# Films with (010) faces: selection by ionisation energy

For 9 films with (010) faces, the question is which one reaches an ionisation energy of 7.9 eV within 0.1 eV. One candidate after another is calculated with PBEsol, using CP2K. For each candidate, the band gap is known from earlier calculations and is given here.

| candidate | crystal structure | film | band gap (eV) |
|---|---|---|---|
| ZnGeN2(010) | Pna2_1 | 9.6 Å | 1.67 |
| Y2ScAlN4(010) | C2/m | 8.1 Å | 0.61 |
| Cs2HfS3(010) | P2_1/m | 7.7 Å | 2.65 |
| HfSnO4(010) | P2_1/m | 3.5 Å | 2.45 |
| NbGaO4(010) | P2/c | 16.7 Å | 2.78 |
| CdHg2Te3(010) | Imm2 | 13.8 Å | 0.56 |
| Zn5TeSe2S2(010) | Imm2 | 8.0 Å | 1.56 |
| Hf3TiO8(010) | Immm | 10.0 Å | 2.26 |
| TiO2(010) | Pnma | 5.6 Å | 3.43 |

Earlier results for films with (010) faces show that those with a larger band gap mostly have a higher ionisation energy, and this guides the choice.

First in line is Y2ScAlN4(010). Its calculated ionisation energy is 3.1 eV. Too low a result leads to TiO2(010), a candidate with a larger band gap (3.43 eV). The calculation gives 7.9 eV. With this value inside the tolerance, the search is complete after two runs.